The pressure needed for a given lattice parameter a of MgS (rock salt)

The question here is at which pressure the lattice parameter a of MgS (rock salt) reaches 4.990 Å, within 0.010 Å. Calculations with r2SCAN+D3(BJ) in VASP answer it. One thing to be aware of is that the setting cannot be varied freely. Runs are possible at 0, 5, 10 and 15 GPa and at no other values.

I started at 0 GPa, which gives 5.160 Å. The current result is too high, and pressure usually shortens the lattice parameters. Putting those two together, the next setting to try was 5 GPa. It gave 5.069 Å. From the last two runs, a linear estimate gives about 9.3 GPa. Taking the nearest available setting, 10 GPa, the result is 4.995 Å. Since this is within the tolerance, the search is finished, with three runs in total.